Target: a volume per atom of 11.80 Å³ for TiO2 (anatase), give or take 0.02 Å³. The setting to find is the uniaxial strain along z. Calculations are done with PBE in the unnamed plane-wave code. The available settings are 0, +0.6, +1.2, +1.8, +2.4 and +3 %. There are no runs at any other setting.

First run, at +3 %: 12.02 Å³.

The value so far is too high. Since stretching a crystal usually gives it more volume, the next setting to try is +1.8 %, on the side that this points to. It gives 11.88 Å³.

A straight line through the last two runs reaches the target at about +1.11 %. The nearest available setting is +1.2 %, which gives 11.81 Å³.

This lies within the tolerance of the target, and the search is done.